This search looks for the biaxial strain in its plane that brings the density of states near the Fermi level of ZrHfTaS6 (single layer) to 0.328 states/eV per atom, to within 0.004 states/eV per atom, using PBEsol in GPAW 26.7.0 with local orbitals. All values refer to crystal structures that were relaxed beforehand with PBE. Runs are available at 0, +0.75, +1.5 and +3 % and at no other settings.

The first run, at +0.75 %, gives 0.343 states/eV per atom. That is too high, but a single run does not reveal which way to go, so a second run follows at 0 %. It gives 0.326 states/eV per atom.

With that, the target of 0.328 states/eV per atom is met within the tolerance, and two runs turned out to be enough. An interpolation between the runs puts the point of exactly 0.328 states/eV per atom at roughly +0.088 %.